### Volume per atom of Na2CoSnO4 (C2/m) as a function of biaxial strain in the (001) plane

Calculations with PET-OMat-S, carried out in UPET 0.3.1, are used to find the biaxial strain in the (001) plane that brings the volume per atom of Na2CoSnO4 (C2/m) to 11.972 Å³, within 0.030 Å³. Calculations are available only at the following settings: -2, -1, 0, +1 and +2 %.

A first calculation at 0 % returns 11.815 Å³. At this point the value is too low. From physics, stretching a crystal usually gives it more volume, so +1 % comes next, with a result of 11.982 Å³. Here the result is close enough to 11.972 Å³ to fall within the tolerance, which ends the search.